The task is to find, among 9 crystals of space group C2/m, a crystal with a volume per atom of 19.13 Å³, within 0.90 Å³. The volume per atom is computed for one candidate after another, using PET-MAD-S 1.6 in UPET. The table below gives the known mean atomic mass of every candidate.

```
candidate   mean atomic mass (u)
Hf4CuAg                   147.56
Ti4CN3                     30.69
HfTi3O8                    37.51
Ir5Ru                     177.03
Li3Os4Si3                  86.60
Zr8CN7                     52.49
ZrHf4C5                    86.52
In2BiSbTe4                133.85
Pb2TeSe                   155.24
```

Earlier results for crystals of space group C2/m show a trend. Those with a higher mean atomic mass mostly have a larger volume per atom. We use this to guide the choice.

We start with Ti4CN3. The calculation gives 9.73 Å³. That value is too low. A higher mean atomic mass should help, so we try Li3Os4Si3 (86.60 u). The result is 12.13 Å³. This is too low. So we choose a crystal with a higher mean atomic mass: Hf4CuAg, with 147.56 u. It gives 19.46 Å³. The tolerance is met. We have found the crystal after three runs.